## Setting the biaxial strain in the (0001) plane to reach a wanted volume per atom for ZrHf (WC type)

We want the biaxial strain in the (0001) plane that brings the volume per atom of ZrHf (WC type) to 21.6 Å³, with a tolerance of 0.1 Å³. To find it, we run calculations with PBEsol in SIESTA 5.4.2 at several settings. Only the settings -4.5, -3, -1.5 and 0 % are open to us, so we work with these.

As a starting point we take −3 %, which gives 21.2 Å³. So far the result is too low. Here it helps that stretching a crystal usually gives it more volume. Following that, we move to 0 %, which gives 22.0 Å³. Drawing a straight line through the last two points, we expect the target near −1.5 %. We run the closest setting, −1.5 %, and get 21.6 Å³. We are within the tolerance now, and the search stops.